Locating the biaxial strain in the (100) plane at which TiPtSi (Pnma) reaches a target mean nearest-neighbour distance

We search for the biaxial strain in the (100) plane at which the mean nearest-neighbour distance of TiPtSi (Pnma) reaches 2.486 Å within 0.003 Å, using r2SCAN calculations in VASP 6.6.1. The available settings are limited to -2.4, -1.2, 0, +1.2 and +2.4 %.

Our starting point is 0 %, with a result of 2.470 Å.

We know that stretching a crystal usually moves its atoms apart. As the present value is too low, the search continues with +1.2 % and obtains 2.487 Å. The result meets the target of 2.486 Å within the tolerance, so the search stops after two runs.